The biaxial strain in the (0001) plane required for Co2Ni2Cu (R-3m) to have an in-plane stress of -13.3 GPa, within a tolerance of 1.0 GPa, is found through a series of EAM calculations in LAMMPS 22 Jul 2025. Runs can be carried out at -3, -1.5, +1.5 and +3 %, and at no other setting.

The opening run is made at -1.5 % and gives -6.0 GPa.

It is known that more stretching needs more tensile stress. As the result so far is too high, the search moves to -3 %, where the value is -13.2 GPa.

This is within the tolerance, and the search ends after two runs.